**Selecting among crystals of space group P4/mmm a crystal with a prescribed longitudinal speed of sound**

Among 12 crystals of space group P4/mmm, one is sought whose longitudinal speed of sound equals 7.172 km/s within 0.200 km/s. The candidates are calculated one after the other with r2SCAN in the unnamed plane-wave code. For each candidate, the already known mean atomic mass is listed below.

\begin{tabular}{lr}
\hline
candidate & mean atomic mass (u) \\
\hline
NbAl2Ir & 84.8 \\
Al4GaIr5 & 113.9 \\
Al4GaCo5 & 47.2 \\
RbKBr2 & 71.1 \\
Ta2CuW & 152.3 \\
Y2Sc5GaN8 & 36.5 \\
ScInN2 & 46.9 \\
TiAlCo2 & 48.2 \\
AuPt & 196.0 \\
PtWMo2 & 142.7 \\
TaVC2 & 64.0 \\
Nb5WMo4 & 103.2 \\
\hline
\end{tabular}

Among crystals of space group P4/mmm, the longitudinal speed of sound has in earlier results mostly fallen as the mean atomic mass rises, and the search is guided accordingly.

The first candidate is RbKBr2, whose longitudinal speed of sound comes out as 2.945 km/s. As the value falls short of the target, the next candidate should have a lower mean atomic mass. This is ScInN2, at 46.9 u, which gives 7.531 km/s. The last two results, joined by a straight line, point to a mean atomic mass of about 48.8 u. The nearest candidate left is TiAlCo2 (48.2 u), which gives 7.076 km/s. This crystal therefore satisfies the condition, and the search ends after three runs.